Calculations with MACE-MPA-0 in MACE 0.3.16 are used to find at which biaxial strain in the (001) plane the density of MnFe2Ni5 (C222) equals 8.281 g/cm³, within 0.020 g/cm³. Calculations are available only at 0, +1, +2 and +3 %.

The calculation at 0 %, the first in the series, gives 8.331 g/cm³.

So far the value is too high. It is known that stretching a crystal usually lowers its density, and this points to +1 % as the next setting. The calculation there gives 8.214 g/cm³.

Neither 0 % nor +1 % gives a result within the tolerance, even though they are neighbours and the target of 8.281 g/cm³ lies between their results. The closer one is 0 %, at 8.331 g/cm³. A straight-line estimate puts the target at about +0.4 %.